**Which share of Sr replaced by Ba gives the wanted formation energy for Sr4CaO5 (I4/m)**

I looked for the share of Sr replaced by Ba at which Sr4CaO5 (I4/m) has a formation energy of −2.596 eV/atom, within 0.010 eV/atom. The runs used HSE06 in the unnamed code. We can only run it at 0, 25, 50, 75 and 100 %.

The starting point was 25 %, which gave −2.722 eV/atom. That was below the target, and one run can't show the direction. A second run at 0 % gave −2.791 eV/atom. A straight line through the last two runs reaches the target at about 71 %. The nearest available setting is 75 %. It gave −2.625 eV/atom.

The last step moved toward the target without reaching it. A run further along, at 100 %, gave −2.589 eV/atom. This lies within the tolerance of the target. The search took four runs. Interpolating between runs, exactly −2.596 eV/atom would be reached at about 95.1 %.